Goal: a mean nearest-neighbour distance of 1.4049 Å for C (single layer), within 0.0010 Å, by choice of strain along the line at right angles to a shortest lattice vector under uniaxial stress. The runs are done with AIREBO in LAMMPS 22 Jul 2025. Only the settings -2, -1, 0, +1 and +2 % are available for runs.

We start at -1 % and obtain 1.3904 Å. It is known that stretching a crystal usually moves its atoms apart. The value so far is too low, so the next run uses +1 %, with a result of 1.4005 Å.

The linear estimate from the last two runs is about +1.9 %. We use the closest setting, +2 %, and get 1.4045 Å. The deviation from the target of 1.4049 Å is within the tolerance, so no further runs are needed.